# Which of the crystals of space group R3 has the wanted maximum zone-centre phonon frequency without LO shift

The goal is to find which of 10 crystals of space group R3 has a maximum zone-centre phonon frequency without LO shift of 741.3 cm⁻¹, within 8.0 cm⁻¹. The maximum zone-centre phonon frequency without LO shift is calculated with MACE-MPA-0+D3(BJ) in MACE, one candidate at a time.

Each candidate has a known mean atomic mass. These values are given below.

| candidate | mean atomic mass (u) |
|---|---|
| LuGa3O6 | 48 |
| CsCdP3O6 | 39 |
| LaScAl2O6 | 33 |
| Al3GaSe6 | 62 |
| Lu3GaO6 | 69 |
| MgZnSn2O6 | 42 |
| Hf3Si3N8 | 52 |
| AlGaIn2O6 | 42 |
| MgZnSi2O6 | 24 |
| MgZnGe2O6 | 33 |

The choice of candidate follows earlier results. For crystals of space group R3, the maximum zone-centre phonon frequency without LO shift mostly falls as the mean atomic mass rises.

The search begins with AlGaIn2O6. Its maximum zone-centre phonon frequency without LO shift is 646.0 cm⁻¹. This result is too low. So the next candidate should have a lower mean atomic mass. I chose LaScAl2O6, with a mean atomic mass of 33 u. It gives 739.1 cm⁻¹. The target of 741.3 cm⁻¹ is met within the tolerance. The search over crystals took two runs.